The aim is to establish, by r2SCAN calculations in the unnamed plane-wave code, the biaxial strain in the (001) plane at which the density of Na2MoO4 (spinel) equals 3.67 g/cm³ to within 0.01 g/cm³. Runs are limited to -1, 0, +1 and +2 %, and no intermediate settings are available.

At +1 % the result is 3.62 g/cm³. It is known that stretching a crystal usually lowers its density. As the present value is too low, the next run uses -1 %, which returns 3.72 g/cm³.

On a linear estimate the target lies at roughly 0.0 %, so the next run was at 0 %. It gives 3.67 g/cm³. That lies within tolerance, and no further runs are needed.